We seek the pressure at which ZrHf2O6 (Immm) has a minimum direct gap of 3.54 eV, to within 0.01 eV, and determine it with PBEsol calculations in SIESTA. The structures used here are not relaxed with the present method but had been relaxed earlier with r2SCAN. Calculations are available only at the following settings: 0, 3, 6 and 9 GPa.

A first calculation at 0 GPa yields 3.44 eV. The first run used a setting at one end of the available range, and its value came out too low. Only the settings on one side of it therefore remain, and the next is 6 GPa, which gives 3.51 eV. A straight line through the last two runs reaches the target at about 8.6 GPa. The nearest setting available is 9 GPa, which gives 3.54 eV. The result meets the target of 3.54 eV within the tolerance, which ends the search after three runs.